The biaxial strain in the (001) plane at which ZrSi2 (Fddd) reaches a target strain normal to the plane

For ZrSi2 (Fddd), we search for the biaxial strain in the (001) plane that brings the strain normal to the plane to 0.59 %. A result within 0.08 % counts as a match. The method is PBEsol, and the program is VASP. Only the following settings are possible for the runs: -3, -1.5, +1.5 and +3 %.

We start at +1.5 %. The result is -0.51 %. It is known that a crystal that is stretched in a plane usually gets thinner across it. The current value is too low, so the next setting was -3 %. This run gave 0.83 %. From the last two runs, a straight line puts the target near -2.2 %. We use -1.5 %, which is nearest. This gives 0.45 %. -3 % and -1.5 % are neighbouring settings. Their results enclose the target of 0.59 %. Still, both miss the tolerance. The nearer result is for -1.5 %, at 0.45 %. A straight line between them meets the target at about -2.1 %.